Which of the 10 crystals that contain bismuth reaches a volume per atom of 17.922 Å³, within 0.800 Å³? The candidates are calculated in turn with SevenNet-l3i5, using SevenNet.

The candidates and their known mean atomic mass are as follows.

```
candidate       structure  mean atomic mass (u)
Ga2InBiO6           P-3m1                 55.92
Bi4PIO4              C2/m                105.78
Ba2NbBiO6            Pmm2                 67.25
AuSn2Bi2             C222                170.47
AlGa2Cd3Bi3Te3         Cm                126.12
TaBiN2Cl2            Cmmm                 81.47
In2BiN             P4/nmm                113.16
Bi2SCl2O            P-4m2                 89.49
Ca2NbBiO6          P4/mmm                 47.80
GeBi2Te4            I-4m2                143.00
```

Since earlier results for crystals that contain bismuth show that a higher mean atomic mass mostly comes with a larger volume per atom, the candidates are chosen with this in mind. The search opens with AlGa2Cd3Bi3Te3. Its volume per atom is 34.992 Å³. Too high. We move to a lower mean atomic mass and take Ca2NbBiO6, whose mean atomic mass is 47.80 u. The result is 15.176 Å³. A straight line through the last two results puts the target at a mean atomic mass of about 58.65 u. Of the remaining candidates, Ga2InBiO6 comes nearest (55.92 u), and it gives 12.895 Å³. The result for Ga2InBiO6 moved away from the target, against the rule of thumb, so the mean atomic mass is not all that counts. The search continues. Since the value lies below the target, Bi2SCl2O follows, with its higher mean atomic mass of 89.49 u. It yields 22.439 Å³. A linear estimate from the last two results suggests a mean atomic mass of about 73.60 u. The closest remaining candidate is Ba2NbBiO6, at 67.25 u, which yields 18.367 Å³. With this value the target of 17.922 Å³ is met within the tolerance, and this crystal is taken as the one sought.